Picking a crystal by electron affinity among films that contain magnesium

Task: among 15 films that contain magnesium, find one with an electron affinity of 1.0 eV, within 0.1 eV. Each candidate is calculated separately with PBE+D3 in SIESTA 5.4.2. Structures were not relaxed with the method used here but earlier, with PBEsol.

The table below lists the band gap of every candidate, taken from earlier calculations.

```
candidate          crystal structure    film  band gap (eV)
Mg5SeS4(11-20)                   R3m   6.0 Å          3.012
MgO(001)                   rock salt  12.6 Å          4.050
Mg4CdO5(010)                    Immm   8.7 Å          2.284
MgCd4Se4S(100)                  Imm2   4.3 Å          2.304
MgZnO2(110)                   P4/mmm   4.2 Å          1.551
MgSiO3(001)                     C2/c   4.9 Å          3.410
MgSiN2(100)                   Pna2_1   5.3 Å          2.504
MgGeN2(11-20)                   P3m1   9.6 Å          0.756
MgCdTeS(11-20)                  P3m1   8.6 Å          2.133
MgZn3HgS5(11-20)                 R3m   7.8 Å          2.270
MgZn2Cd2Te5(010)                Imm2   4.5 Å          2.424
Mg2SiSnN4(100)                   I-4   4.7 Å          0.898
MgZn2CdO4(11-20)                P3m1   8.3 Å          1.451
MgZn3SeS3(010)                    Cm   3.9 Å          3.562
Mg2Cd2HgS5(11-20)                R3m   8.2 Å          2.074
```

The choice is guided by earlier results for films that contain magnesium, where a smaller electron affinity is mostly found together with a larger band gap.

First, MgZn3SeS3(010) is calculated, giving 2.8 eV. With the value above the target, MgO(001) is chosen for its larger band gap of 4.050 eV. It yields 1.0 eV. This crystal matches the target of 1.0 eV within the tolerance, so it is the one we were looking for.